Question: at which biaxial strain in the (001) plane does the mean nearest-neighbour distance of Ca2SiO4 (Pnma) reach 1.804 Å, within 0.001 Å? Answered by calculations with rigid-ion Morse in LAMMPS 22 Jul 2025. Given: calculations can be carried out at -4.5, -3, -1.5 and 0 % and at no intermediate or further setting.

First run, at -1.5 %: 1.809 Å. The value is too high. Given that stretching a crystal usually moves its atoms apart, the appropriate next setting is -4.5 %. The run with -4.5 % gives 1.800 Å. The last two runs, joined by a straight line, put the target near -3.2 %. Run at -3 %, the closest available: 1.804 Å. The target is 1.804 Å, and this result is within the tolerance. Total: three runs.